At what biaxial strain in the (0001) plane does the in-plane stress of Y2Sc3In2N7 (R3m) reach 3.82 GPa, within 0.40 GPa? This is determined by calculations with PBEsol in VASP. Runs may be made at -1, -0.5, +0.5 and +1 %. No other settings are possible.

Starting at +0.5 %, the result is 2.06 GPa. It is known that more stretching needs more tensile stress. With the current value too low, this points to +1 % as the next setting, which gives 4.06 GPa. Since this is within the tolerance, the search is closed, having taken two runs in total. Interpolating between the runs gives about +0.940 % for a value of exactly 3.82 GPa.